Here the question was which of 10 crystals with the rock-salt structure reaches an elastic constant C11 of 696.8 GPa, to within 20.0 GPa. The candidates were done one after another with AM05 in SIESTA. From earlier calculations, the mean nearest-neighbour distance of each candidate is already known:

\begin{tabular}{lr}
\hline
candidate & mean nearest-neighbour distance (Å) \\
\hline
YP & 2.803 \\
ScN & 2.237 \\
CaO & 2.395 \\
VN & 2.042 \\
PbSe & 3.085 \\
KCl & 3.182 \\
ZrN & 2.279 \\
PbO & 2.611 \\
LiH & 2.011 \\
SnSb & 3.059 \\
\hline
\end{tabular}

The choice is guided by earlier results for crystals with the rock-salt structure: in those, a larger mean nearest-neighbour distance mostly came with a lower elastic constant C11.

The first candidate is YP, and its elastic constant C11 comes out at 219.2 GPa. The value is too low. Going to a smaller mean nearest-neighbour distance leads to VN at 2.042 Å, which gives 683.6 GPa. That is close enough to 696.8 GPa, so the search stops with this crystal.